**The biaxial strain in the (111) plane at which Al (fcc) reaches a given volume per atom**

This part of the data set asks at which biaxial strain in the (111) plane the volume per atom of Al (fcc) reaches 16.56 Å³, within 0.01 Å³. The answer comes from calculations with SevenNet-l3i5 in SevenNet 0.13.0. Within this data set, results can only be looked up at -0.8, 0, +0.8 and +1.6 %.

The first run, at 0 %, gives 16.47 Å³. The value so far is too low. Since stretching a crystal usually gives it more volume, the next run uses +0.8 %, which gives 16.56 Å³. Since this falls within the tolerance, the search is complete.